Search over the biaxial strain in the (001) plane for a desired density of NiS2 (Pa-3)

The target is a density of 4.649 g/cm³ for NiS2 (Pa-3), to within 0.005 g/cm³. Runs with PET-MAD-S 1.6 in UPET at different values of the biaxial strain in the (001) plane are used to locate it. The calculations are restricted to the following settings: -1, 0, +1 and +2 %.

At 0 %, the starting point, the result is 4.630 g/cm³. Because stretching a crystal usually lowers its density, a result that is too low tells us which side of the range to try next. We therefore choose -1 % and obtain 4.648 g/cm³. This is within the tolerance of the target, so the search ends here.